The aim was a maximum zone-centre phonon frequency without LO shift of 433.0 cm⁻¹ for AlP (zinc blende), within 0.9 cm⁻¹, by adjusting the biaxial strain in the (001) plane. All runs were PET-OMat-S calculations in UPET 0.3.1. Bear in mind that the only settings available for runs are -1.6, -0.8, 0, +0.8 and +1.6 %.

To begin with I did a run at 0 % and got 427.4 cm⁻¹. That is below the target. To see which way the value moves, a second run was needed, and at -1.6 % it gave 438.8 cm⁻¹. Going by a straight line through the two most recent runs, the target should lie near -0.79 %. I used the nearest available setting, -0.8 %, which gave 433.4 cm⁻¹. That falls within the tolerance, so no further runs were needed.